How the basal-plane phonon-limited resistivity at 300 K of ReB2 (P6_3/mmc) responds to pressure

The aim is to find the pressure at which the basal-plane phonon-limited resistivity at 300 K of ReB2 (P6_3/mmc) reaches 10.63 μΩ cm, within 0.10 μΩ cm. Calculations with r2SCAN in the unnamed code answer this. Calculations could be carried out at 0, 4, 8, 12 and 16 GPa and at no other settings.

At 8 GPa, the calculation yields 11.56 μΩ cm. The value exceeds the target. A second run at 0 GPa is needed to find the direction. It yields 12.69 μΩ cm. A linear estimate from the last two points puts the target near 14.6 GPa. We run at 16 GPa, the closest setting available. The result is 10.63 μΩ cm. The result is within the tolerance. No further runs are needed.